For Ru (hcp), the question was at which pressure its lattice parameter c would equal 4.288 Å, within 0.001 Å. It was answered with EAM calculations run in LAMMPS 22 Jul 2025. The calculations could be set up only at the following settings: 0, 2.5, 5, 7.5 and 10 GPa.

The search began at 2.5 GPa, which gave 4.280 Å.

The value so far was too low. Since pressure usually shortens the lattice parameters, the next run used 0 GPa, which gave 4.288 Å. The run at 0 GPa gave 4.288 Å, close enough to 4.288 Å, so no further runs were made. The search took two runs.